Finding the strain along [100] under uniaxial stress that brings PdPt3Si4 (Pm) to a chosen density

This search asks which strain along [100] under uniaxial stress gives PdPt3Si4 (Pm) a density of 11.27 g/cm³, to within 0.01 g/cm³. Each step is a PBEsol calculation in VASP 6.6.1. Only the settings -1.5, -0.75, 0, +0.75 and +1.5 % are available for calculation.

We start at −1.5 % and obtain 11.33 g/cm³. The current value is too high. It is known that stretching a crystal usually lowers its density, so the search shifts to 0 % and finds 11.27 g/cm³. The value falls inside the tolerance around the target, which ends the search after two runs.